## Tuning the mean nearest-neighbour distance of Si3Sn (P-4m2) by shear strain between [100] and [001]

Target: a mean nearest-neighbour distance of 2.4501 Å for Si3Sn (P-4m2), within 0.0010 Å. Calculations with optB88-vdW in CP2K 2026.2 search over shear strain between [100] and [001]. Runs can be made at 0, +1.8, +3.6 and +5.4 % and at no other settings.

At +3.6 %, the result is 2.4426 Å. One run cannot tell which way raises the value. A run at +1.8 % gives 2.4506 Å. That is close enough to 2.4501 Å, within tolerance, so no further run is made. Interpolating between runs puts exactly 2.4501 Å at about +1.91 %.